Using BEEF-vdW in VASP 6.6.1, we look for the biaxial strain in the (110) plane at which MgO (rock salt) reaches a density of 3.26 g/cm³, allowing a deviation of 0.01 g/cm³. Runs exist for 0, +1.2, +2.4 and +3.6 % and for no other settings, so the question has to be answered on this grid.

At 0 %, the starting point, the result is 3.46 g/cm³. As stretching a crystal usually lowers its density, and the present value is too high, the search moves towards +1.2 %. With this setting we obtain 3.39 g/cm³.

A linear estimate based on the last two runs places the target at roughly +3.4 %. At +3.6 %, the closest setting we can use, the result is 3.26 g/cm³. The result therefore meets the target of 3.26 g/cm³ within the tolerance, and we end the search.